The question was at which strain along [110] under uniaxial stress the product of resistivity and mean free path of ZrAg (P4/nmm) reaches 14.13 ×10⁻¹⁶ Ω m², within 0.05 ×10⁻¹⁶ Ω m². It was answered by calculations with r2SCAN in the unnamed plane-wave code. The answer has to be looked for among 0, +1.2, +2.4 and +3.6 %, since runs are possible at these settings only.

A value of 13.22 ×10⁻¹⁶ Ω m² was obtained from the first run, at 0 %. Since the first run already used an extreme setting and its value came out too low, the search could only continue in one direction. The next run was made at +1.2 %, which gave 13.52 ×10⁻¹⁶ Ω m². A straight line through the last two runs reaches the target at about +3.6 %. The nearest available setting, +3.6 %, was run next and gave 14.16 ×10⁻¹⁶ Ω m². The target of 14.13 ×10⁻¹⁶ Ω m² is met within the tolerance, so no further runs were needed.